To locate the shear strain between [0001] and [11-20] giving a band gap of 1.195 eV (within 0.010 eV) for Al4AsP3 (R3m), a series of PBE+D3(BJ) calculations was run in CP2K 2026.2. The grid of settings comprised 0, +1.5, +3 and +4.5 % only.

A first calculation was made at 0 % and gave 1.319 eV.

Since the result from the extreme setting used first was too high, all remaining candidates lay on one side of it. The run with +3 % followed and yielded 1.229 eV.

The straight line through the previous two runs crossed the target at about +4.1 %. At +4.5 %, the setting nearest to this, the value was 1.165 eV.

Although the target of 1.195 eV fell between the results of the adjacent settings +3 % and +4.5 %, neither was within the tolerance. The nearest result was 1.165 eV, obtained with +4.5 %. Interpolating linearly gave an estimate of about +3.8 % for the target.